## Selection of a crystal by formation energy from crystals that contain tungsten

This search looked for a crystal among 9 crystals that contain tungsten whose formation energy came to −0.208 eV/atom within 0.020 eV/atom, calculating each candidate in turn with SevenNet-0 in SevenNet. Values of the mean nearest-neighbour distance, taken from earlier calculations, were available for all candidates and are listed below.

```
candidate	structure	mean nearest-neighbour distance (Å)
VW2Si6	Fmmm	2.589
MnFe4W	P6_3mc	2.417
W2Mo2Si5Ge3	Pm	2.628
Hf2V2WMo	C2/m	2.777
ZrHf4W3C8	Cm	2.237
TaW	P2/m	2.749
V2CrWN4	P-3m1	2.080
Cr2WSi6	C222	2.471
VW3Si7Ge	Imm2	2.581
```

The choice of candidates followed earlier results for crystals that contain tungsten, in which a larger mean nearest-neighbour distance mostly came with a higher formation energy.

1. First, VW3Si7Ge was calculated, giving −0.370 eV/atom.
2. The result fell short of the target, and TaW, whose mean nearest-neighbour distance was 2.749 Å, was chosen for its larger mean nearest-neighbour distance. It gave −0.163 eV/atom.
3. This was too high, so a crystal with a smaller mean nearest-neighbour distance came next: W2Mo2Si5Ge3, with 2.628 Å. It gave −0.341 eV/atom.

The search was stopped at this point. Judged by the results and by the rule behind the search, the crystal sought should have had a mean nearest-neighbour distance from 2.628 Å to 2.749 Å. None of the untried candidates lay within these bounds. The closest value recorded, −0.163 eV/atom, belonged to TaW.